Dependence of the density of states near the Fermi level of NbH (I4/mmm) on biaxial strain in the (001) plane

Calculations with PBEsol in CP2K 2026.2 locate the biaxial strain in the (001) plane that brings the density of states near the Fermi level of NbH (I4/mmm) to 0.515 states/eV per atom, within 0.004 states/eV per atom. Results are available solely for -1.5, -0.75, 0, +0.75 and +1.5 %.

At +0.75 % the result is 0.468 states/eV per atom. To learn which way raises the value, which is too low, a second run at +1.5 % follows, with 0.425 states/eV per atom. A linear estimate places the target at about -0.07 %. The run at the nearest setting, 0 %, yields 0.503 states/eV per atom. A further step, to -1.5 %, yields 0.534 states/eV per atom. By a straight line through the two latest runs, the target lies at about -0.58 %, so -0.75 % is next, giving 0.523 states/eV per atom. No available setting reaches the target of 0.515 states/eV per atom. The neighbouring settings -0.75 % and 0 % give results on either side of it, but neither lies within the tolerance. The closest is -0.75 %, with 0.523 states/eV per atom, and a straight line between the two results reaches the target at about -0.45 %.